The task is to find, among 9 films that contain chlorine, one with an electron affinity of 4.227 eV ± 0.100 eV. The candidates are calculated one after another with LDA in Quantum ESPRESSO. The structures were not relaxed with the method used here but were obtained earlier with PBEsol.

Earlier calculations have already determined the band gap of each candidate. These values are listed here.

```
candidate      crystal structure                     film  band gap (eV)
BaCl2(001)                     –   9 Å, Cl at the surface           5.14
Ba2ICl3(001)                   –    9 Å, I at the surface           4.13
Li5BrCl4(010)               Immm                    5.1 Å           4.77
AgCl(001)                      –  11 Å, Ag at the surface           0.82
CsCl(110)              rock salt                   12.2 Å           4.07
Ba2BrCl3(001)                  –   9 Å, Br at the surface           4.93
Ba2Cl3F(001)                   –    9 Å, F at the surface           4.82
Cd2PCl(11-20)                R3m                    8.6 Å           0.92
CuCl(110)            zinc blende                    7.5 Å           1.40
```

For films that contain chlorine, earlier results suggest that a larger band gap usually comes with a smaller electron affinity, so the choice follows that trend. The search begins with AgCl(001), and the result is 4.902 eV. A candidate with a larger band gap should bring the value down. The next one is CuCl(110), whose band gap is 1.40 eV, and it gives 4.169 eV. Its result lies within the tolerance, so this is the crystal that was looked for.